At which share of V replaced by W does VIr (Cmmm) have a lattice parameter a of 5.88 Å? We accept a deviation of 0.05 Å. The calculations use PBEsol in VASP. The available settings are 0, 25, 50, 75 and 100 %. No other values can be used.

The search starts at 75 %, with a result of 6.41 Å. The result is above the target. To find the direction, we run at 50 %. This gives 6.17 Å. A straight line through the last two points crosses the target near 20 %. The closest setting we can run is 25 %. It gives 5.91 Å. The result is within the tolerance. The search is done.